Among 13 crystals that contain zirconium, we look for one whose band gap comes to 2.1 eV, allowing 0.1 eV. The band gap is obtained with PBEsol in GPAW, candidate by candidate.

The table below lists the mean atomic mass of each candidate, which is already known.

```
candidate            mean atomic mass (u)
BaSrZr2O6 (Imm2)                    50.34
Zr2Si3GeN8 (Pm)                     32.24
Zr3W2Si3 (P6_3/mcm)                 90.70
Zr2TiTaN2 (Amm2)                    73.21
ZrHf2SnS8 (I-42m)                   68.62
ZrAl2Cu (P4/nmm)                    52.18
ZrTaC2 (I4_1/amd)                   74.05
ZrZn4Bi2P2 (P4/mmm)                 92.52
SrCaZr2O6 (Pmm2)                    40.61
KBaZrNbO6 (F-43m)                   45.66
CeZr3O8 (Amm2)                      45.15
ZrTeO (P-4m2)                       78.27
ZrTiO4 (F-43m)                      33.85
```

In the search that follows, one guide is the trend seen earlier for crystals that contain zirconium: where the mean atomic mass is higher, the band gap is mostly smaller.

The search starts with Zr2TiTaN2. Its band gap is 0.0 eV. This is too low, so a crystal with a lower mean atomic mass comes next: CeZr3O8, with 45.15 u. It gives 2.1 eV. Here the target of 2.1 eV is met, and the crystal in question has been found after two runs.